Calculations with SCAN in VASP 6.6.1 are used to determine the strain along [111] under uniaxial stress at which the band gap of BaSrTi2O6 (Fm-3m) equals 1.998 eV, within 0.009 eV. Before the values were computed, the structures were relaxed with PBEsol. The settings at which a calculation may be performed are restricted to -4.5, -3, -1.5 and 0 %.

The search is begun at 0 %, where 2.179 eV is found. The first run is made at an extreme setting and yields a value that is too high. The remaining settings all lie on one side of it, so -1.5 % is chosen next. The result is 2.132 eV.

The linear estimate from the last two runs is about -5.8 %. Since -4.5 % is the nearest available setting, it is chosen, and it gives 1.996 eV. With 1.996 eV at -4.5 %, the result lies within the tolerance, and the search is ended after three runs.

The runs are collected in the following table, in the order in which they were made.

```
strain (%)  band gap (eV)
0                   2.179
-1.5                2.132
-4.5                1.996
```